# Search over share of Ca replaced by Sr for a wanted Poisson's ratio of CaS (rock salt)

The question was at which share of Ca replaced by Sr the Poisson's ratio of CaS (rock salt) reaches 0.2273, within 0.0005. It was answered by calculations with PBEsol in VASP 6.6.1. No runs can be made at settings other than 0, 25, 50, 75 and 100 %.

A value of 0.2329 was obtained from the first run, at 100 %. Since the first run already used an extreme setting and its value came out too high, the search could only continue in one direction. The next run was made at 50 %, which gave 0.2299. The last two runs, joined by a straight line, reach the target at about 7 %. The run at 0 %, the nearest available setting, gave 0.2229. A straight line through the last two runs reaches the target at about 31 %. The nearest available setting, 25 %, was run next and gave 0.2270. The tolerance is met by this value, so the search was concluded.